We ask at which biaxial strain in the (0001) plane the elastic constant C12 of ScAlN2 (P3m1) reaches 137.95 GPa, within 1.00 GPa. We answer this with PBEsol calculations in Quantum ESPRESSO 7.5. Calculations are available only at -4.5, -3, -1.5 and 0 %.

At 0 %, the first calculation yields 127.15 GPa. The opening run, at an extreme setting, returns too low a value. This leaves settings on one side only. With -1.5 %, the result is 130.43 GPa. A linear estimate from the last two runs points to about -4.9 %. We run the closest available setting, -4.5 %. This yields 147.44 GPa. A linear estimate places the target near -2.8 %. The closest available setting is -3 %. The run gives 137.51 GPa. The target, 137.95 GPa, is thus met within the tolerance. In total the search took four runs.